The search concerned 14 crystals that contain indium. A transverse speed of sound of 1.92 km/s, with a tolerance of 0.05 km/s, was to be found, and the candidates were calculated one at a time at the PET-OMat-S level with UPET.

The following table lists the candidates together with their known mean atomic mass.

| candidate | mean atomic mass (u) |
|---|---|
| ZrTaInC (P-6m2) | 99.8 |
| AlInAsP (P3m1) | 61.9 |
| In2Au (antifluorite) | 142.2 |
| Al3In2Sb3As2 (Cm) | 82.6 |
| GaIn2Sb2P (Imm2) | 95.6 |
| Ga3InS6 (R3) | 51.6 |
| GaIn2Cu3O6 (C2/m) | 48.8 |
| InCu2Au (P4/mmm) | 109.7 |
| Al2GaInSb4 (Cm) | 90.7 |
| In4SbAsP2 (R3m) | 89.7 |
| In2CdSnAsP3 (Cm) | 78.6 |
| AlInCo4B4 (Cmmm) | 42.1 |
| InAu2SnSb (P3m1) | 149.8 |
| LaIn2Ni (Cmmm) | 106.8 |

Since, for crystals that contain indium, a higher mean atomic mass has mostly been accompanied by a lower transverse speed of sound in earlier results, candidates are chosen with this in view.

1. For GaIn2Sb2P, calculated first, the result was 2.16 km/s.
2. The value exceeds the target. Accordingly, LaIn2Ni, whose mean atomic mass is higher at 106.8 u, was calculated next and yielded 1.90 km/s.

This crystal meets the tolerance and is recorded as the result of the search, which required two runs.